Matching a wanted band gap within crystals of space group Fm-3m

One candidate at a time, WC calculations in FLEUR MaX-R8.1 give the band gap of 9 crystals of space group Fm-3m, until one reaches 1.76 eV within 0.10 eV. The geometries come from an earlier relaxation with r2SCAN.

The candidates and their known mean atomic masses are as follows.

| candidate | mean atomic mass (u) |
|---|---|
| BaSrPb6 | 183.52 |
| Ag3Sn | 110.58 |
| Sr2TiFeO6 | 37.49 |
| Ge3Sn | 84.15 |
| Sr2TiSnO6 | 43.78 |
| CsRbCd2Br6 | 92.26 |
| K2CaMgF6 | 25.66 |
| ZrTiSn2O6 | 47.25 |
| Sr2NbAlO6 | 39.11 |

Earlier results for crystals of space group Fm-3m show that those with a higher mean atomic mass mostly have a smaller band gap. This guides the choice among the candidates. The calculation for K2CaMgF6, the first candidate, gives 6.77 eV. This is too high, so a crystal with a higher mean atomic mass is next: Ag3Sn, with 110.58 u. It gives 0.00 eV. Based on a straight line through the last two values, the target lies at a mean atomic mass of approximately 88.50 u. The closest candidate not yet calculated is CsRbCd2Br6, at 92.26 u, and its result is 0.65 eV. The last two results, joined by a straight line, reach the target at a mean atomic mass of about 60.98 u. Next comes ZrTiSn2O6, the closest left at 47.25 u, which gives 1.72 eV. Its value matches the target of 1.76 eV within the tolerance, so this is the crystal the search looked for.